Search among crystals of space group Pmm2 for a wanted formation energy

The task was to find which of 10 crystals of space group Pmm2 had a formation energy of −2.408 eV/atom, within 0.100 eV/atom. The formation energy was calculated with r2SCAN in the unnamed code for one candidate at a time. Before the search, the mean atomic mass of every candidate was already known. The values are listed here.

```
candidate   mean atomic mass (u)
NiCuAg4Sb2                 99.65
NbMoN2                     54.22
In2NiCuAg4                 97.92
Si3SnO8                    27.58
GaIn5BiP5                  83.97
BaSrTiSnO6                 48.75
MnCd3S4                    65.05
GaIn5AsP5                  72.80
TiSnPb2O6                  67.70
GaIn5SbP5                  76.70
```

The choice of the next candidate followed earlier results for crystals of space group Pmm2, in which a higher mean atomic mass was mostly accompanied by a higher formation energy.

The search began with TiSnPb2O6. Its formation energy was calculated as −2.053 eV/atom. With the result too high, we chose NbMoN2, whose mean atomic mass of 54.22 u was lower. Its calculation gave −0.884 eV/atom. With NbMoN2, the result moved away from the target although the rule of thumb suggested otherwise, so the mean atomic mass was not the only factor at work. The search continued. Because the last result was too high, Si3SnO8, with a lower mean atomic mass of 27.58 u, was calculated next and gave −2.478 eV/atom. This was the crystal in question, found after three runs.